## The lattice parameter c of NaLaTi2O6 (I-42m) as a function of pressure

This exercise finds the pressure giving NaLaTi2O6 (I-42m) a lattice parameter c of 7.7732 Å, within 0.0040 Å. All runs are PBEsol calculations in VASP. Only the settings 0, 2, 4 and 8 GPa are available for runs.

Starting at 0 GPa gives 7.7969 Å. So far the result is too high. We know that pressure usually shortens the lattice parameters. This points to 4 GPa as the next setting, which gives 7.7545 Å.

From the last two runs, a linear estimate gives roughly 2.2 GPa. The nearest setting is 2 GPa, with a result of 7.7751 Å. This meets the target of 7.7732 Å within the tolerance, and the search stops.